Among 11 films with (100) faces, we looked for one with an ionisation energy of 3.82 eV, within 0.10 eV. The ionisation energy was calculated with PBEsol in VASP, candidate by candidate. The geometries came from an earlier relaxation with PBE.

We started from earlier results. The table gives the band gap for each candidate.

| candidate | crystal structure | film | band gap (eV) |
|---|---|---|---|
| Sn2SeS(100) | Pmn2_1 | 8.2 Å | 0.901 |
| HfSnO4(100) | P-42_1m | 9.7 Å | 2.298 |
| AlGa2SbAs2(100) | Imm2 | 8.4 Å | 0.677 |
| Si3Ge2Sn(100) | Imm2 | 6.1 Å, H-capped | 1.006 |
| Al3B2P5(100) | Imm2 | 7.2 Å | 0.906 |
| BaZrS3(100) | Pnma | 10.8 Å | 0.954 |
| AlGaO3(100) | C2/m | 20.9 Å | 2.672 |
| Mg6SiGeSn(100) | Imm2 | 4.6 Å | 0.462 |
| Pb3TeSe2(100) | Immm | 12.8 Å | 0.975 |
| Cd3Te2S(100) | I-4m2 | 9.1 Å | 1.108 |
| Si2Ge3Sn(100) | I-4m2 | 8.2 Å, H-capped | 0.812 |

Among films with (100) faces, a larger band gap had mostly gone with a higher ionisation energy in earlier results. We used this to choose.

We started with Sn2SeS(100). It gave 5.10 eV. That was too high. So a crystal with a smaller band gap came next: Mg6SiGeSn(100), with 0.462 eV. It gave 3.86 eV. The crystal matched the target. We stopped here.